A search through crystals of space group C222 for a specific band gap

The question is which of 12 crystals of space group C222 has a band gap of 3.72 eV, within 0.10 eV. The band gap is calculated with PBE in CP2K 2026.2, one candidate at a time. The crystal structures were relaxed beforehand with r2SCAN, not with the method used for these values.

For each candidate the mean atomic mass is already available:

| candidate | mean atomic mass (u) |
|---|---|
| ZrHfGe2O8 | 45 |
| TaNb3O8 | 49 |
| ZrHfSi2Se8 | 80 |
| Ti2GeO6 | 29 |
| GePb2O6 | 65 |
| Si3Sn9O16 | 50 |
| Hf3TaSi8 | 78 |
| ZrHfSi2O8 | 38 |
| ZrHfNb2O8 | 49 |
| Ti3TaSi8 | 46 |
| Si2SnO6 | 30 |
| W2MoSi6 | 70 |

For crystals of space group C222, previous results suggest that the mean atomic mass and the band gap tend to move in opposite directions. So a candidate with a higher mean atomic mass is likely to have a smaller band gap. For GePb2O6, the first one tried, the band gap is 0.94 eV. We are below the target, so I chose ZrHfSi2O8, which has a lower mean atomic mass (38 u). The calculation gives 3.66 eV. So this crystal is the one, found after two runs.